Target: a lattice parameter a of 7.66 Å for Mg4AsCl5 (P-62m), within 0.02 Å, to be reached by adjusting the share of Cl replaced by Br. Runs use r2SCAN in VASP 6.6.1. We can run at 0, 60, 80 and 100 %, nothing in between.

Run one is at 100 % and gives 7.81 Å. 80 % comes next, because the first run, made at an extreme setting, gave too high a value and left settings on one side only. Result: 7.65 Å. The search ends with this run, as the result lies within the tolerance. By interpolation between the runs, the setting for exactly 7.66 Å is about 81.2 %.